**Which of the crystals that contain sulfur has the wanted longitudinal speed of sound?**

Using MACE with MACE-MPA-0, candidates from 14 crystals that contain sulfur are calculated one by one until the longitudinal speed of sound matches 3.18 km/s within 0.08 km/s.

Known from earlier calculations, the volume per atom of each candidate is given in the following table.

| candidate | structure | volume per atom (Å³) |
|---|---|---|
| CaTiSO2 | P4/mmm | 14.83 |
| CdHgS2 | P4/mmm | 21.49 |
| Ba2Hf2S3O3 | Fmmm | 19.80 |
| K2Y2SO3 | Pm | 19.28 |
| Pb2SeS | R-3m | 28.72 |
| CoCuS2 | R-3m | 16.01 |
| Mn2Hg2SeS3 | R3m | 25.56 |
| Mg2ZnHgS4 | I-42m | 23.27 |
| HgS | rock salt | 21.87 |
| MgZnCd2S4 | Amm2 | 25.21 |
| BaS | rock salt | 33.75 |
| Na2LiGa3Se3S3 | P31m | 19.98 |
| Nb5Se3S | Cm | 18.51 |
| SrGeS3 | cubic perovskite | 22.33 |

The choice is guided by earlier results for crystals that contain sulfur, where a lower longitudinal speed of sound is mostly found together with a larger volume per atom.

1. We start with Nb5Se3S. Its longitudinal speed of sound comes out as 5.12 km/s.
2. That is too high, so the next candidate should have a larger volume per atom: MgZnCd2S4, with 25.21 Å³. It gives 4.42 km/s.
3. Since the result is too high, we pick a crystal with a larger volume per atom, namely Pb2SeS (28.72 Å³), and get 3.17 km/s.

This crystal matches the target of 3.18 km/s within the tolerance, so it is the one we were looking for.